This section finds the pressure at which the volume per atom of V3Si (Pm-3n) comes to 12.2 Å³, within 0.1 Å³, using calculations with PET-OMat-S in UPET. Calculations are available only at 0, 4, 8 and 12 GPa.

The calculation at 0 GPa, the first in the series, gives 13.0 Å³. So far the value is too high. It is known that pressure lowers the volume per atom, and this points to 8 GPa as the next setting. The calculation there gives 12.5 Å³. By a linear estimate from the last two runs, the target lies at about 12.8 GPa. The closest setting that can be used is 12 GPa, and it gives 12.2 Å³. The target is reached within the tolerance, and the search finishes here.